Which of 12 crystals of the WC type has a Young's modulus of 37.61 GPa within 9.00 GPa? Candidates are calculated one at a time with SevenNet-l3i5 in SevenNet.

Mean nearest-neighbour distance for each candidate, from earlier calculations:

```
candidate  mean nearest-neighbour distance (Å)
AlP                                      2.560
AgMo                                     2.783
InP                                      2.815
NbP                                      2.552
LiPd                                     2.643
CoAg                                     2.712
CoRh                                     2.569
MoN                                      2.194
CuRh                                     2.631
CoCu                                     2.502
CoPt                                     2.663
TiN                                      2.159
```

Guide for crystals of the WC type: a larger mean nearest-neighbour distance mostly means a lower Young's modulus, according to earlier results. First run: CuRh, giving 165.94 GPa. The last value is too high. Moving to a larger mean nearest-neighbour distance, the next candidate is InP, with 2.815 Å. It gives 37.11 GPa. This crystal meets the target of 37.61 GPa within tolerance. The search ends after two runs.